This section looks for a volume per atom of 18.3 Å³ among 12 crystals that contain tantalum, with a tolerance of 0.3 Å³. Calculations use PET-OMat-S in UPET and are done one by one.

For each candidate, the mean atomic mass is known in advance. The values are:

```
candidate            mean atomic mass (u)
TaVCN (P4/mmm)                      64.48
ZrHf4Ta3Si8 (Pmm2)                  98.29
TaNbCo4 (F-43m)                     84.93
TaAg5 (C2/m)                       120.05
NaTaO3 (R3c)                        50.39
TaNbW2 (Cmm2)                      160.38
Ta6GeSn (Pm-3)                     159.63
TaVAsP (Imm2)                       84.45
Zr2TaSiC2 (P3m1)                    69.25
TiTaCo2Si2 (P2_1/m)                 67.14
TaNb7C8 (P2/m)                      57.96
HfTa2CrN4 (P3m1)                    81.05
```

Earlier data on crystals that contain tantalum show a trend. A higher mean atomic mass mostly comes with a larger volume per atom.

1. A first calculation on NaTaO3 gives 12.2 Å³.
2. The value is below the target, so we pick a higher mean atomic mass. TaAg5 has 120.05 u and gives 17.7 Å³.
3. Too low. Next is Ta6GeSn, whose mean atomic mass is higher at 159.63 u. The result is 18.2 Å³.

This is the crystal sought. The search ends after three runs.